This entry seeks, among 13 films that contain sulfur, one with an ionisation energy of 5.074 eV, within 0.090 eV. The ionisation energy is calculated for one candidate at a time with r2SCAN in VASP 6.6.1.

Below, the band gap of each candidate is given as found in earlier calculations.

| candidate | crystal structure | film | band gap (eV) |
|---|---|---|---|
| KSbS2(001) | C2/c | 8.8 Å | 1.61 |
| CsAg3S2(100) | C2/m | 21.9 Å | 0.74 |
| InCuSeS(010) | Cc | 4.0 Å | 1.73 |
| BaMoS4(001) | I4_1/a | 8.1 Å | 1.63 |
| Pb3Se2S(010) | Immm | 6.0 Å | 1.79 |
| TlS(101) | I4/mcm | 10.2 Å | 1.50 |
| ZnGa2S4(101) | I-42m | 9.3 Å | 2.54 |
| Cd3SeS2(11-20) | P-3m1 | 7.7 Å | 0.59 |
| ZrSO(101) | P4/nmm | 9.3 Å | 1.67 |
| HfSnS4(110) | Imma | 5.2 Å | 1.57 |
| GaCuS2(110) | I-42d | 11.3 Å | 1.71 |
| MgZnSeS(11-20) | R3m | 8.0 Å | 3.11 |
| SnPb4Te2S3(010) | I4mm | 6.2 Å | 0.81 |

In earlier results for films that contain sulfur, crystals whose band gap is larger mostly had a higher ionisation energy. The search follows this rule within the family. A first calculation, for CsAg3S2(100), yields 4.125 eV. The value is below the target. A candidate with a larger band gap, TlS(101) at 1.50 eV, gives 5.095 eV. The search ends here, since this crystal meets the target of 5.074 eV.